## Worked exercise: setting the volume per atom of BN (P6_3/mmc) through the strain along [0001] under uniaxial stress

Using optB88-vdW in SIESTA 5.4.2, we searched for the strain along [0001] under uniaxial stress at which the volume per atom of BN (P6_3/mmc) equalled 9.069 Å³ within 0.010 Å³. Runs could be carried out only at 0, +1, +2 and +3 %, so the search was restricted to these settings.

The first run, at 0 %, gave 8.984 Å³.

Given a value that was too low, and given that stretching a crystal usually gives it more volume, the search moved to +1 %. The calculation returned 9.073 Å³.

This was within the tolerance of the target, and the search ended after two runs.

Interpolated between the runs, the value of 9.069 Å³ itself corresponded to about +0.96 %.